In search of the right biaxial strain in its plane: the minimum direct gap of WMoS4 (single layer)

Calculations with WC, performed in FLEUR MaX-R8.1, are used to locate the biaxial strain in its plane at which WMoS4 (single layer) has a minimum direct gap of 1.786 eV, within 0.010 eV. All structures entered the calculations already relaxed, the relaxation having been done with PBE. Calculations are available only at the following settings: -1.5, -0.75, 0, +0.75 and +1.5 %.

A first calculation at 0 % yields 1.711 eV.

Because the value is below the target and its trend is not yet known, the next run is placed at −0.75 %. It gives 1.782 eV. The result falls within the tolerance, which concludes the search.